# Matching a required minimum direct gap within a set of crystals of space group Cc

Using r2SCAN in VASP, the minimum direct gap is calculated for one candidate after another, in order to find which of 10 crystals of space group Cc reaches 1.114 eV within 0.100 eV.

Earlier calculations give the following values of formation energy for the candidates.

| candidate | formation energy (eV/atom) |
|---|---|
| HfGeN2O | -1.477 |
| Si2Ge3Sn | 0.043 |
| AgHgBiS3 | -0.268 |
| SiGeSnO6 | -2.196 |
| SiGeN2O | -1.282 |
| Mg2GeSnO6 | -2.220 |
| Ti2N2O | -2.128 |
| Zr2N2O | -2.380 |
| GaAl3N4 | -1.435 |
| AlIn2P3 | -0.486 |

Among crystals of space group Cc, the minimum direct gap has in earlier results mostly fallen as the formation energy rises, and the search is guided accordingly.

The first candidate is GaAl3N4, whose minimum direct gap comes out as 3.865 eV. Since the value is too high, a candidate with a higher formation energy is chosen, namely Si2Ge3Sn (0.043 eV/atom). The calculation gives 0.792 eV. A straight line through the last two results puts the target at a formation energy of about -0.112 eV/atom. Of the crystals left, AgHgBiS3 comes nearest, with -0.268 eV/atom. It gives 1.639 eV. Since the required formation energy should lie between -0.268 eV/atom and 0.043 eV/atom, as the results and the guiding rule indicate, and since no untried candidate has a formation energy in that interval, the search closes without a result. The closest value found was Si2Ge3Sn's, 0.792 eV.